We want the mean nearest-neighbour distance of Sc2RuBiO6 (R3) at 2.085 Å, within 0.001 Å. Calculations with PBE in VASP tell us which biaxial strain in the (0001) plane achieves this. We treat the settings as a discrete list: -1.5, -0.75, 0, +0.75 and +1.5 %. A run at any value outside this list is not possible.

We begin at -0.75 %, which gives 2.079 Å. The value so far is too low. Since stretching a crystal usually moves its atoms apart, we move to 0 %, which gives 2.085 Å. We are now within the tolerance, so no further run is needed. The search takes two runs in total.